Our aim is a band gap of 1.528 eV for PbSnS2 (single layer), within 0.009 eV. The setting to vary is the biaxial strain in its plane, and each run is a PBE calculation in Quantum ESPRESSO 7.5. Runs can be done at -0.75, 0, +0.75 and +1.5 %, but not at any setting in between or beyond.

At +1.5 %, the first result is 1.564 eV. Starting at one end of the range gave a value above what we want. From here the search can only go one way, so we try 0 %. The result is 1.448 eV. A linear estimate from the last two runs points to about +1.03 %. We use +0.75 %, the nearest setting we can run, and obtain 1.523 eV. This lies within the tolerance, and we stop here after three runs.